### How the share of Cd replaced by Mg sets the lattice parameter c of CdS (wurtzite)

Calculations with PBEsol+D3, run in SIESTA, are used to find the share of Cd replaced by Mg that brings the lattice parameter c of CdS (wurtzite) to 6.4776 Å, allowing 0.0100 Å either way. The choice is limited, as the calculations can be carried out only at 0, 16.7, 66.7, 83.3 and 100 %.

Starting at 100 %, we obtain 6.4249 Å. The search began at an extreme setting, and the result came out too low. That leaves settings on one side only. Trying 83.3 % next gives 6.4726 Å. This falls within the tolerance of the target, and the search ends after two runs.